## Matching a target maximum zone-centre phonon frequency without LO shift within a set of crystals of space group R3m

The task is to find, among 15 crystals of space group R3m, a crystal with a maximum zone-centre phonon frequency without LO shift of 625.08 cm⁻¹ within 20.00 cm⁻¹. We calculate one candidate after another with MACE-MPA-0+D3(BJ), using MACE 0.3.16.

From earlier calculations, I already know the bulk modulus of every candidate:

| candidate | bulk modulus (GPa) |
|---|---|
| ZnSiO3 | 76 |
| MgZn4Te5 | 50 |
| In2SeS | 27 |
| ZnHgTeSe | 46 |
| ScSb3Te2Se4 | 31 |
| Sc2Al2InN5 | 221 |
| MgCdSeS | 52 |
| AlAgPt3O8 | 150 |
| Al2GaIn4P7 | 82 |
| InSbTe2Se | 30 |
| NbAg3Te3Se | 26 |
| MgZn3CdTe5 | 47 |
| Zn4TeSe3 | 59 |
| GaTlTeSe | 28 |
| Ga4InAs2P3 | 76 |

To choose the next candidate, I rely on earlier results for crystals of space group R3m: those with a higher bulk modulus mostly have a higher maximum zone-centre phonon frequency without LO shift. Our first calculation treats Sc2Al2InN5 and gives a maximum zone-centre phonon frequency without LO shift of 683.25 cm⁻¹. With the result above the target, we turn to a lower bulk modulus. The candidate AlAgPt3O8 has a bulk modulus of 150 GPa and gives 628.90 cm⁻¹. The search stops here, after two runs, because this crystal meets the target closely enough.